### Search among crystals of four elements for a specified formation energy

The question addressed here is which of 9 crystals of four elements reaches a formation energy of -0.222 eV/atom, with a tolerance of 0.050 eV/atom. It is answered by calculating the formation energy with PBEsol in Quantum ESPRESSO, candidate by candidate. The mean atomic mass of each candidate is already known and is listed below.

\begin{tabular}{lrr}
\hline
candidate & structure & mean atomic mass (u) \\
\hline
AgSbSO & P3m1 & 69.42 \\
NaAuH2O2 & Pm & 42.33 \\
Ti2Nb3CN4 & Immm & 44.25 \\
Li2Ag2I2O & I4/mmm & 71.35 \\
Al2In2SbAs3 & R3m & 78.77 \\
MgBeCdS3 & P3m1 & 40.32 \\
NbV2WS8 & Imm2 & 52.93 \\
LiZnAlF6 & P312 & 23.70 \\
MnFeNi3Pt3 & Pmm2 & 109.01 \\
\hline
\end{tabular}

Previous results for crystals of four elements suggest that the formation energy is mostly higher when the mean atomic mass is higher, and the candidates are chosen accordingly. Calculated first, Li2Ag2I2O gives a formation energy of -0.840 eV/atom. This lies below the target. With its higher mean atomic mass of 78.77 u, Al2In2SbAs3 is calculated next and gives -0.217 eV/atom. This lies within the tolerance around the target of -0.222 eV/atom, so this crystal is the one sought. The search required two runs.